Here we look for a crystal with an effective electron mass of 0.738 mₑ, within 0.020 mₑ, among 9 crystals that contain barium. One candidate at a time is calculated with TASK using GPAW. One detail to keep in mind is that the crystal structures were relaxed with r2SCAN before these calculations were made. The table below collects the band gap for all candidates, known from earlier calculations.

| candidate | structure | band gap (eV) |
|---|---|---|
| Ba3P4 | Fdd2 | 1.0 |
| BaMg3O4 | Pm-3m | 2.4 |
| Ba3MgO4 | Pm-3m | 2.8 |
| BaSrTi2O6 | P4/mmm | 2.6 |
| Ba2MgWO6 | Fm-3m | 3.7 |
| Ba2TiPbO6 | Fm-3m | 2.2 |
| BaCaScTaO6 | F-43m | 4.3 |
| BaSrTaAlO6 | F-43m | 4.7 |
| Ba2HfTiO6 | Fm-3m | 3.3 |

Earlier results for crystals that contain barium show that those with a larger band gap mostly have a larger effective electron mass. We can use this to guide the choice.

Starting with Ba3MgO4, the calculation yields 0.370 mₑ. Because the result is too low, we choose Ba2MgWO6, whose band gap of 3.7 eV is larger. Its result is 1.261 mₑ. A straight line through the last two results puts the target at a band gap of about 3.2 eV. Among the crystals left, Ba2HfTiO6 comes nearest (3.3 eV), and it gives 0.789 mₑ. After three runs, it is time to take stock. The rule behind the search, together with the results we have, places the wanted band gap between 2.8 eV and 3.3 eV. No candidate that is still untried lies in that range. Of everything computed, Ba2HfTiO6 came nearest, at 0.789 mₑ.